We look for a crystal among 14 crystals that contain carbon whose longitudinal speed of sound is 6.62 km/s, to within 0.10 km/s. Each candidate is calculated in turn with MACE-MPA-0, using MACE 0.3.16. The following table lists the volume per atom of each candidate, taken from earlier calculations.

```
candidate      structure  volume per atom (Å³)
HfTiTa4Nb4C10       P2/m                11.306
Nb6CN2             P-3m1                13.778
HfTa2NbC4            R3m                11.513
Si2Ge2SnC           P3m1                19.942
NbC            rock salt                11.408
TiTaNbC3            I4mm                10.929
Hf3TiC4            Pm-3m                12.129
TiAlWC            P6_3mc                13.372
TiNb4CN4            P3m1                10.863
CrMoCN                Cm                 9.385
Cr2Fe2C           P4/mmm                10.639
Ti2Mo2CN              Pm                12.279
WMoC              Pna2_1                12.592
In2CN               R-3m                13.541
```

Since earlier results for crystals that contain carbon show that a larger volume per atom mostly goes with a lower longitudinal speed of sound, the volume per atom serves as a guide in this search.

The first candidate is CrMoCN, and its longitudinal speed of sound comes out as 6.77 km/s.

That is above the target, so we choose Cr2Fe2C, whose volume per atom of 10.639 Å³ is larger. It gives 6.82 km/s.

Contrary to the rule of thumb, Cr2Fe2C lies further from the target than before. So the volume per atom does not decide alone, and we go on. To bring the value down, we go to a larger volume per atom. The candidate TiTaNbC3, at 10.929 Å³, gives 8.14 km/s.

This does not follow the rule of thumb: TiTaNbC3 takes the result away from the target. Other factors besides the volume per atom play a part, and the search goes on. Since the value is too high, the next candidate is Nb6CN2, with a larger volume per atom of 13.778 Å³. Its result is 6.56 km/s.

It matches the target of 6.62 km/s within the tolerance, and the search stops after four runs.